Reaching a target band gap in ZrO2 (P4_2/nmc) by varying the strain along [001] under uniaxial stress

The task is to find the strain along [001] under uniaxial stress that brings the band gap of ZrO2 (P4_2/nmc) to 4.070 eV, within 0.005 eV. Each run is a PBE calculation in VASP. Only the settings -0.5, 0, +0.5 and +1 % are open to us.

The search starts at 0 %, which gives 4.017 eV.
The value lies below the target. One point does not fix the direction. So we try +0.5 % next, which gives 4.054 eV.
The value moved toward the target but did not reach it. We continue to +1 %, which gives 4.069 eV.
The target was 4.070 eV. This result lies within the tolerance, so we stop after three runs.